We sought the biaxial strain in the (0001) plane at which the band gap of SnS2 (CdI2 type) reaches 1.150 eV within 0.020 eV, using LDA calculations in CP2K. Calculations are available only at the following settings: -2.4, -1.6, -0.8 and 0 %.

We began at 0 %, which yields 0.853 eV. A value below the target at the limiting setting restricted the search to the settings on the opposite side. Accordingly, -1.6 % was chosen for the second run, and it gave 1.055 eV. Drawing a straight line through the two most recent runs gives an estimate of about -2.35 %. The nearest setting available is -2.4 %, which yields 1.154 eV. This agrees with the target of 1.150 eV within the tolerance, and the search ends after three runs.